Goal: find the thickness of a film with (101) faces at which NiPt (P4/mmm) has a mean nearest-neighbour distance of 2.6008 Å, give or take 0.0020 Å. Method: MEAM in LAMMPS. For this check, the available settings are 4.3, 8.7, 13 and 17.4 Å, so the answer has to come from one of those.

Starting at 8.7 Å gives 2.5838 Å. Below target. To see which way to go, the next run is at 17.4 Å, with 2.6022 Å. Good enough. The search ends here, after two runs in total.